# Results of the Debye temperature search over crystals of space group Amm2 that contain oxygen

The question was which of 8 crystals of space group Amm2 that contain oxygen has a Debye temperature of 564.19 K, within 10.00 K. I calculated the Debye temperature one candidate at a time with SevenNet-0 in SevenNet. I have listed the volume per atom for every candidate below, as known from earlier calculations.

```
candidate   volume per atom (Å³)
MgGeSnO5                    12.3
MgZnSn4O10                  13.6
K2CuAuO4                    19.4
BaSrRu2O6                   13.2
MgZnGe4O10                  11.1
MgZnSi4O10                   9.8
SrCaTa2O6                   12.6
Ca2NbBiO6                   22.1
```

To choose, I relied on what earlier results show for crystals of space group Amm2 that contain oxygen: where the volume per atom is larger, the Debye temperature is mostly lower.

First up was BaSrRu2O6, with a result of 406.76 K. That is too low, so the next candidate needed a smaller volume per atom: MgZnSi4O10, with 9.8 Å³. It gave 692.32 K. Going by a straight line through the last two results, a volume per atom of about 11.3 Å³ should hit the target. That made MgZnGe4O10, with 11.1 Å³, the next choice, and it gave 532.42 K. Unfortunately, the search ended without finding it. What the results and the search rule point to is a volume per atom between 9.8 Å³ and 11.1 Å³, and there is no untested candidate left in that range. The closest value was that of MgZnGe4O10, at 532.42 K.